We searched for the thickness of a film with (111) faces that brought the ionisation energy of Ag2O (Pn-3m) to 5.127 eV, within 0.020 eV, using r2SCAN calculations performed with the unnamed code. The geometries used here were taken from earlier relaxations with PBEsol. The grid of settings comprised 5.4, 8.1, 10.9 and 13.6 Å only.

The first run, at 13.6 Å, gave 4.968 eV. A value that was too low came from the first run, which used an extreme setting. The remaining settings all lay on one side, so 8.1 Å was taken next, with a result of 5.138 eV. This lay close enough to the target of 5.127 eV, and the search stopped after two runs.